### Selecting, from crystals that contain cobalt, a crystal of given Grüneisen parameter

Calculations with PBEsol in VASP 6.6.1 are used to find, among 15 crystals that contain cobalt, a crystal with a Grüneisen parameter of 1.907, within 0.020. The candidates are treated one at a time. Earlier calculations provide the formation energy for every candidate. These values are collected below.

```
candidate    structure  formation energy (eV/atom)
CoAsS            P2_13                     -0.5689
Ta2Co           I4/mcm                     -0.2672
Co3NiSi8         Pm-3m                     -0.5758
TaCo3       Cu3Au type                     -0.2748
LiCoO2            R-3m                     -1.5897
CoSi             P2_13                     -0.7363
NaLi2Co3O6        C2/m                     -1.5034
Al3CoCu           P3m1                     -0.4108
CoSe2             Pa-3                     -0.3774
CoSbS            P2_13                     -0.4724
TaCo2Ir         P4/mmm                     -0.4173
NaCoO2            R-3m                     -1.4003
Al3Co2Rh         P-3m1                     -0.7610
CoNi3Si8         Pm-3m                     -0.5173
ZrHfCo4Si4        Cmmm                     -0.8656
```

The choice of candidates draws on earlier results for crystals that contain cobalt, which indicate that a higher formation energy mostly goes together with a larger Grüneisen parameter.

The search begins with NaLi2Co3O6, for which the calculation gives 1.508. Since the result falls short of the target, the next candidate is chosen with a higher formation energy. This is Co3NiSi8, with a formation energy of -0.5758 eV/atom, and its calculation yields 1.655. This value is too low, so a crystal with a higher formation energy is considered next: TaCo3, whose formation energy is -0.2748 eV/atom. It gives 1.904. This crystal is therefore the one that was sought, and the search ends after three runs.